### Adjusting biaxial strain in the (001) plane to reach a chosen volume per atom for ZrSi2Ge3N8 (C2)

Aim: find the biaxial strain in the (001) plane at which ZrSi2Ge3N8 (C2) has a volume per atom of 11.69 Å³, within 0.05 Å³. The runs use PBEsol in Quantum ESPRESSO. Runs can only be done at -3, -1.5, 0, +1.5 and +3 %. Nothing in between is available.

At 0 % the calculation returns 11.21 Å³.

+1.5 % was chosen next because stretching a crystal usually gives it more volume and the last value was too low. It comes out at 11.45 Å³.

The last two runs, joined by a straight line, point to roughly +3.0 %. Running at +3 %, the nearest available, gives 11.69 Å³.

That is within the tolerance of the target, so the search stops here after three runs.